The 12 films that contain lithium are searched for a minimum direct gap of 1.13 eV, within 0.10 eV, by calculating one candidate at a time with LDA in VASP 6.6.1.

The table lists the mean nearest-neighbour distance of each candidate, as obtained in earlier calculations.

| candidate | crystal structure | film | mean nearest-neighbour distance (Å) |
|---|---|---|---|
| Li2HfO3(100) | C2/m | 9.3 Å | 1.9850 |
| RbLiO(11-20) | P6_3/mmc | 3.4 Å | 2.0033 |
| LiSi2N3(110) | Cmc2_1 | 9.1 Å | 1.7309 |
| LiBeAs(001) | P4/nmm | 18.2 Å | 2.4065 |
| LiSbSe2(010) | Cm | 8.4 Å | 2.5688 |
| Li2ZrMoO6(11-20) | R-3 | 5.1 Å | 1.8072 |
| Li3ICl2(100) | I4/mmm | 3.9 Å | 2.4045 |
| Li2TaNbN4(010) | C2/m | 7.6 Å | 2.0118 |
| NaLiNb2O6(0001) | – | 9 Å, Na at the surface | 1.9297 |
| LiNbO3(0001) | R-3 | 9.2 Å | 1.9044 |
| LiBSe2(11-20) | P3m1 | 8.8 Å | 2.0849 |
| Li2NbBiO6(11-20) | R-3 | 10.3 Å | 1.9265 |

Among films that contain lithium, those with a larger mean nearest-neighbour distance have mostly had a smaller minimum direct gap in earlier results, and the choice of candidates follows this. Starting with LiSi2N3(110) gives 3.75 eV. To bring the value down, LiBSe2(11-20) with a larger mean nearest-neighbour distance (2.0849 Å) is calculated next: 1.24 eV. This is too high, so a crystal with a larger mean nearest-neighbour distance comes next: Li3ICl2(100), with 2.4045 Å. It gives 3.30 eV. The result for Li3ICl2(100) goes the wrong way, showing that mean nearest-neighbour distance is not all that counts. The search continues. Since the value is too high, the search moves to a larger mean nearest-neighbour distance: LiSbSe2(010) (2.5688 Å), giving 0.16 eV. Too low, hence a smaller mean nearest-neighbour distance. LiBeAs(001), at 2.4065 Å, gives 1.08 eV. The result is within the tolerance, and this crystal is the one sought.